This section determines the biaxial strain in the (001) plane for which LaYGa4Pt4 (P4mm) attains a density of 11.625 g/cm³, to within 0.020 g/cm³, using PBEsol calculations in GPAW. The calculations are possible at the settings -2, -1, 0, +1 and +2 % and at no others.

At 0 %, the first run gives a value of 11.504 g/cm³.

Stretching a crystal usually lowers its density, as is known from physics. With the current value too low, this fixes the side on which the next setting lies, and -2 % was therefore run. Its result was 11.669 g/cm³.

A straight line through the last two results reaches the target at about -1.5 %. The nearest available setting is -1 %, which gives 11.590 g/cm³.

Since the target of 11.625 g/cm³ falls between the results for -2 % and -1 %, and these are neighbouring settings, no setting in between is available to try. Neither result is within the tolerance, so the search stops here. The better of the two is -1 %, with 11.590 g/cm³, and interpolating linearly gives about -1.4 % as the point where the target would be met.